# Adjusting the biaxial strain in the (111) plane to set the band gap of GaSb (zinc blende)

At which biaxial strain in the (111) plane does the band gap of GaSb (zinc blende) reach 0.57 eV, within 0.02 eV? Calculations with TASK in GPAW answer this. Before these calculations were made, the structures were relaxed with r2SCAN, a different method. We are restricted to the settings -1.2, 0, +1.2 and +2.4 %, since these are the only ones for which calculations can be run.

We begin at -1.2 % and obtain 0.89 eV.

The first run used a setting at one end of the available range, and its value came out too high. Only the settings on one side of it therefore remain, and the next is +1.2 %, which gives 0.57 eV.

That is within the tolerance, and the search stops here.